### Screening crystals that contain strontium by band gap

Which of 12 crystals that contain strontium has a band gap of 1.818 eV, within 0.100 eV? We calculate the band gap for one candidate at a time with PBE in FLEUR. The geometries used here come from earlier relaxations with PBEsol.

The following table gives the known mean atomic mass for each candidate.

| candidate | structure | mean atomic mass (u) |
|---|---|---|
| SrZn2P2 | P-3m1 | 56.1 |
| SrLi2SnS4 | I-42m | 43.6 |
| Sr2TiBr2N2 | I4/mmm | 58.7 |
| Sr2MgMoO6 | I4/m | 39.1 |
| SrCa | CsCl type | 63.8 |
| SrAlGe | P-6m2 | 62.4 |
| SrMgMoPbO6 | I-4 | 51.1 |
| Sr2ZrGeO6 | Fm-3m | 43.5 |
| SrSn2PbSe6 | P4/mmm | 100.6 |
| Sr2TiBiO6 | P4/mmm | 52.8 |
| SrSnO3 | P4/mbm | 50.9 |
| BaSrTi2O6 | Fm-3m | 41.7 |

Within crystals that contain strontium, earlier results show that the band gap is mostly smaller when the mean atomic mass is higher. Candidates are chosen with this in mind.

1. For SrAlGe, the first candidate, the calculation gives 0.000 eV.
2. The value is too low. BaSrTi2O6, with a lower mean atomic mass of 41.7 u, comes next and gives 1.875 eV.

With this result the target of 1.818 eV is met, and the search among the crystals is complete.